Tuning the lattice parameter a of Ir (fcc) by pressure

For Ir (fcc), the pressure is sought at which the lattice parameter a equals 3.8529 Å within 0.0020 Å. All runs use r2SCAN in VASP. The data cover the settings 0, 5, 10 and 15 GPa and no others.

The first run, at 10 GPa, gives 3.8217 Å.
Given that pressure usually shortens the lattice parameters, and that the present result is too low, the search continues with 5 GPa. The value there is 3.8371 Å.
The last two runs, joined by a straight line, point to roughly -0.1 GPa. 0 GPa is the closest setting available and yields 3.8535 Å.
That result meets the target of 3.8529 Å within the tolerance, so no further runs are needed.